Target: a uniaxial stress of -1.01 GPa for ZnO (rock salt), within 0.20 GPa. The strain along [001] under uniaxial stress is varied. Runs use PBEsol in Quantum ESPRESSO 7.5. Runs are available only at -1.5, -0.75, +0.75 and +1.5 %.

The first run is at +1.5 %. It gives 2.01 GPa. Current value: too high. It is known that more stretching needs more tensile stress. That points to +0.75 %, which gives 1.04 GPa.

The last two runs, joined by a straight line, point to about -0.84 %. The closest available setting is -0.75 %, which gives -1.13 GPa. That is close enough to -1.01 GPa. Search done after three runs.